## Dependence of the mean nearest-neighbour distance of MgSiO3 (Cmcm) on biaxial strain in the (001) plane

Calculations with PBEsol in GPAW 26.7.0 are used to find the biaxial strain in the (001) plane that gives MgSiO3 (Cmcm) a mean nearest-neighbour distance of 1.8487 Å, with a tolerance of 0.0010 Å. Runs are available at -3, -2, -1 and 0 % and at no intermediate or further settings.

The first calculation is done at 0 % and gives 1.8551 Å. Because stretching a crystal usually moves its atoms apart, a value that is too high indicates which side to search. The next setting was -2 %, and the result was 1.8406 Å.

The straight line through the two most recent results crosses the target at about -0.9 %. At -1 %, the nearest setting available, the result is 1.8493 Å. Since this is close enough to 1.8487 Å, the search is complete.

The following table gives every run described above, in the order performed.

| strain (%) | mean nearest-neighbour distance (Å) |
|---|---|
| 0 | 1.8551 |
| -2 | 1.8406 |
| -1 | 1.8493 |